We want the pressure at which MoB2 (P6/mmm) has a c-axis product of resistivity and mean free path of 4.309 ×10⁻¹⁶ Ω m². A deviation of up to 0.010 ×10⁻¹⁶ Ω m² is acceptable. The calculations use PBEsol in the unnamed plane-wave code. Runs are available only at 0, 4, 8, 12 and 16 GPa.

The starting point is 0 GPa. There the value is 4.528 ×10⁻¹⁶ Ω m².
The search starts at the edge of the range of settings. That first value is already too high. So every remaining candidate lies on one side. Next comes 4 GPa. The result is 4.476 ×10⁻¹⁶ Ω m².
The last two runs define a straight line. That line hits the target at roughly 16.8 GPa. The run at 16 GPa, the nearest setting, gives 4.310 ×10⁻¹⁶ Ω m².
That result is close enough to the target of 4.309 ×10⁻¹⁶ Ω m². The search stops here.